The task is to find the biaxial strain in the (0001) plane that brings the volume per atom of Si3Sn (R3m) to 23.881 Å³. A deviation of up to 0.070 Å³ is accepted. We use SevenNet-0 in SevenNet 0.13.0. The calculations can be done at 0, +1.5, +3 and +4.5 % only.

At 0 %, the first run yields 23.451 Å³.

A value that is too low calls for a change of setting. Since stretching a crystal usually gives it more volume, the change went toward +3 %. This gave 24.328 Å³.

The last two runs define a straight line. It meets the target near +1.5 %. The nearest setting we can use is +1.5 %, which gives 23.884 Å³.

This is within the tolerance, and the search ends.